Worked problem: a target minimum direct gap among crystals that contain barium

From 9 crystals that contain barium, find one with a minimum direct gap of 4.10 eV, to within 0.20 eV. Candidates are calculated singly with HSE06@PBE in GPAW. All structures come from an earlier relaxation with PBEsol, a different method.

Already available for every candidate is its mean atomic mass:

| candidate | structure | mean atomic mass (u) |
|---|---|---|
| Ba2YBiO6 | Fm-3m | 67 |
| Ba2LiInO4 | P4/mmm | 58 |
| BaHI | P4/nmm | 88 |
| KBaZrNbO6 | F-43m | 46 |
| BaSr2Sb2 | Cmc2_1 | 111 |
| Ba2CaTeO6 | I4/m | 54 |
| BaLiP | P-62m | 58 |
| Ba2CaF6 | P-3m1 | 48 |
| Ba2SrSO6 | Fm-3m | 49 |

For crystals that contain barium, earlier results suggest that a higher mean atomic mass mostly comes with a smaller minimum direct gap. The candidates are picked with this in mind.

First comes Ba2CaF6. Its minimum direct gap is 8.75 eV. Since the value is too high, the search moves to a higher mean atomic mass. The choice is BaHI (88 u), which gives 3.43 eV. Below the target: a lower mean atomic mass is needed, and Ba2YBiO6, at 67 u, gives 3.98 eV. The search therefore ends here, after three runs, with the crystal that reaches 4.10 eV.